Selecting from films that contain cadmium by ionisation energy

Which of 9 films that contain cadmium has an ionisation energy of 5.70 eV, within 0.03 eV? The ionisation energy is calculated with LDA in GPAW, one candidate at a time. The structures come from an earlier relaxation with PBE. Known values of the band gap, from earlier calculations, are listed for each candidate below.

```
candidate	crystal structure	film	band gap (eV)
CdPbTe2(100)	Pmn2_1	9.1 Å	0.8
CdS(11-20)	–	8 Å, S at the surface	1.7
BeCdHgTe3(11-20)	P3m1	8.9 Å	1.2
CdSb(001)	Pbca	13.1 Å	0.4
ZnCd2Te3(11-20)	P3m1	6.9 Å	1.5
Cd2AsCl(11-20)	P3m1	9.0 Å	0.6
CdSe(10-10)	wurtzite	11.4 Å	1.0
CdHgSeS(11-20)	–	8 Å, Se at the surface	0.9
Sr3Cd3Ge3Te8Se4(100)	–	13 Å, Se at the surface	0.7
```

For films that contain cadmium, earlier results show that the ionisation energy is mostly higher where the band gap is larger. This helps in choosing which candidate to try.

For a start, BeCdHgTe3(11-20) is taken. Its ionisation energy is 5.46 eV.

Too low. The search moves to a larger band gap and takes ZnCd2Te3(11-20) (1.5 eV). Its result is 5.51 eV.

The value lies below the target, so the next candidate needs a larger band gap. CdS(11-20), with 1.7 eV, gives 6.40 eV.

Given the rule of the search and the results of three runs, the wanted band gap should be between 1.5 eV and 1.7 eV. No candidate that has not yet been tried has a value in that span, so the search ends without a match. The best result was 5.51 eV, for ZnCd2Te3(11-20).